To find an electron affinity of 4.5 eV, within 0.1 eV, among 8 films that contain oxygen, I ran WC calculations in GPAW 26.7.0 for one candidate after another. Structural relaxation was carried out separately, with LDA, prior to these calculations. For each candidate, the band gap from earlier calculations is as follows.

| candidate | crystal structure | film | band gap (eV) |
|---|---|---|---|
| SrCd2Sn3O9(0001) | – | 15 Å, Sr at the surface | 1.7 |
| Mg2ZnO3(10-10) | P-3m1 | 5.1 Å | 2.0 |
| Sc2TiSiO7(010) | Cm | 8.6 Å | 3.8 |
| ZnO(100) | P4_2/mnm | 8.3 Å | 1.1 |
| ZrO2(100) | Pca2_1 | 10.4 Å | 3.5 |
| ZnCd2Sn3O9(0001) | – | 15 Å, Zn at the surface | 1.5 |
| MgCd2Sn3O9(0001) | – | 15 Å, Mg at the surface | 1.6 |
| CdSnO3(0001) | – | 15 Å, Cd at the surface | 1.5 |

Among films that contain oxygen, a larger band gap has generally gone together with a smaller electron affinity in earlier results. The selection here is guided accordingly. Starting with ZnCd2Sn3O9(0001), the result is 5.5 eV. The value is too high. Moving to a larger band gap, the next candidate was Mg2ZnO3(10-10), with 2.0 eV, and it gave 3.7 eV. A linear estimate from the last two points places the target near a band gap of 1.8 eV. The closest remaining candidate is SrCd2Sn3O9(0001), at 1.7 eV, which yielded 1.5 eV. The result for SrCd2Sn3O9(0001) moved away from the target, against the rule of thumb, so the band gap is evidently not all that counts. Since the result is below the target, I chose a crystal with a smaller band gap, namely MgCd2Sn3O9(0001) (1.6 eV), which gave 4.5 eV. This crystal is accordingly the one that was being looked for, and no further candidates need to be examined.